Here we have 8 crystals of space group P4/mmm that contain bismuth, and we look for one with a density of states near the Fermi level of 0.51 states/eV per atom, within 0.01 states/eV per atom. The density of states near the Fermi level is calculated for one candidate at a time with LDA in Elk 10.4.9. Keep in mind that the structures were first relaxed with PBEsol, and only then were the values calculated with another method. The mean atomic mass is already known for every candidate. Here it is:

| candidate | mean atomic mass (u) |
|---|---|
| InTlBi2 | 184.29 |
| NaBi | 115.98 |
| ZnSiBi2 | 127.86 |
| AlTlBi2 | 162.33 |
| LiBi | 107.96 |
| TlAuBi2 | 204.83 |
| GaTlBi2 | 173.02 |
| CsBi | 170.94 |

For crystals of space group P4/mmm that contain bismuth, a higher mean atomic mass mostly goes with a higher density of states near the Fermi level, as earlier results show. That helps us decide which candidate to try.

First we calculate InTlBi2 and get a density of states near the Fermi level of 0.49 states/eV per atom.

Too low. So we look for a higher mean atomic mass and choose TlAuBi2, at 204.83 u. Its result is 0.51 states/eV per atom.

So this is the crystal we were looking for, and the search stops here after two runs.